Screening of crystals that contain zirconium for mean nearest-neighbour distance

The task is to identify which of 12 crystals that contain zirconium has a mean nearest-neighbour distance of 2.5917 Å, within 0.0300 Å. The mean nearest-neighbour distance is calculated for one candidate at a time with PBEsol in VASP 6.6.1.

The table below lists the known mean atomic mass for each candidate.

```
candidate    structure  mean atomic mass (u)
ZrNbNi2Si4        Pmmm                  51.7
ZrHfNiSi2        I-4m2                  76.9
Zr2Si3GeO12         P2                  29.5
ZrVCN             P3m1                  42.0
Zr2Ru2AsP          P-6                  81.7
CaZr2PbO6         Cmmm                  52.6
Zr2Ta2ReW         C2/m                 152.4
NaZr2AlO6       P4/mmm                  32.8
ZrSi2GeSe8         I-4                  71.0
ZrHfSiGe        Pmn2_1                  92.6
ZrTi3Si8            Cm                  38.3
Zr3Si2O10         C2/m                  32.7
```

Previous results for crystals that contain zirconium suggest that a higher mean atomic mass is mostly accompanied by a larger mean nearest-neighbour distance. The next candidate is chosen on this basis.

A first calculation, for CaZr2PbO6, gives 2.1753 Å. The result lies below the target, so ZrHfSiGe is taken next because of its higher mean atomic mass of 92.6 u. It gives 2.6207 Å. This is the crystal that was sought, and the search ends.